# Target band gap among crystals of space group P6_3mc that contain oxygen

Target: a band gap of 2.487 eV ± 0.100 eV, sought among 8 crystals of space group P6_3mc that contain oxygen. Each candidate is a separate PBEsol calculation in GPAW.

Previous calculations supply the formation energy of each candidate, shown in the table that follows.

```
candidate  formation energy (eV/atom)
SiSn6O8                         -1.61
BaGeO3                          -2.27
HfSiO4                          -2.98
SiCO4                           -1.69
SnSiO4                          -1.98
SiGe6O8                         -1.50
SiPb6O8                         -1.46
AlInCO                          -0.64
```

The choice was guided by earlier results for crystals of space group P6_3mc that contain oxygen: where the formation energy is higher, the band gap is mostly smaller.

Starting with AlInCO, the calculated band gap is 0.273 eV. To bring the value up, a candidate with a lower formation energy is needed. SiGe6O8, whose formation energy is -1.50 eV/atom, gives 2.554 eV. As this is close enough to the target of 2.487 eV, no further crystals were examined.